**Search among crystals of space group P-6m2 that contain oxygen for a crystal with the wanted minimum direct gap**

The question is which of 16 crystals of space group P-6m2 that contain oxygen has a minimum direct gap of 0.676 eV, to within 0.100 eV. The minimum direct gap is calculated for one candidate at a time with r2SCAN in VASP 6.6.1. Known values of mean atomic mass for all candidates:

| candidate | mean atomic mass (u) |
|---|---|
| Mg5CdO6 | 27 |
| KCa4AsO3 | 36 |
| Sc2ZnGeO6 | 32 |
| Ag2SnPbO4 | 76 |
| Y2GaInO6 | 46 |
| Ga2CuAuO4 | 58 |
| CsPbHCO3 | 57 |
| SrTi2PbO6 | 49 |
| MgZnO2 | 30 |
| SrSn2PbO6 | 63 |
| HfAg2PbO4 | 83 |
| KCdHCO3 | 30 |
| ScAlGa2O6 | 31 |
| Sc2AlGaO6 | 28 |
| La2HfN2O2 | 74 |
| NaCdCO3F | 31 |

Among crystals of space group P-6m2 that contain oxygen, a higher mean atomic mass has mostly gone with a smaller minimum direct gap in earlier results. The search uses this as a guide. The first candidate is Y2GaInO6, and its minimum direct gap comes out as 3.148 eV. Too high. Moving to a higher mean atomic mass, we try HfAg2PbO4 (83 u), which gives 0.751 eV. This crystal is the one sought, and the search ends.